**Searching among crystals of space group C2/m for a target formation energy**

Out of 9 crystals of space group C2/m, I looked for one with a formation energy of -1.83 eV/atom, within 0.10 eV/atom. Each candidate was calculated in turn using revTPSS in VASP. The volume per atom of each candidate is already known from earlier calculations and is listed in the table below.

| candidate | volume per atom (Å³) |
|---|---|
| ZrSi3O8 | 9.05 |
| SrCaMg4Sb4 | 29.40 |
| InSn | 25.85 |
| BaBiO3 | 16.69 |
| Ti2SiGe | 14.85 |
| Si3CO8 | 7.72 |
| Si3GeO8 | 8.34 |
| GeSn | 22.47 |
| TiSi3O8 | 8.56 |

Among crystals of space group C2/m, previous results show that the formation energy is mostly higher where the volume per atom is larger, so the choice was guided by the volume per atom.

I began with ZrSi3O8, which gives -2.77 eV/atom. As this is too low, a crystal with a larger volume per atom was needed, and BaBiO3, at 16.69 Å³, gives -1.91 eV/atom. This lies close enough to the target of -1.83 eV/atom, so the search ended with this crystal after two runs.